We want to find the pressure at which CuAuO2 (R-3m) has a volume per atom of 11.47 Å³, to within 0.03 Å³. The calculations use r2SCAN in VASP 6.6.1. In this set of calculations, runs are possible at 0, 2, 4, 6 and 8 GPa and nowhere in between.

A first run at 0 GPa comes out at 11.76 Å³.

We are too high at the moment. Recall that pressure lowers the volume per atom. Following that, we try 4 GPa next, which gives 11.48 Å³. So 4 GPa does it, with 11.48 Å³. That took two runs.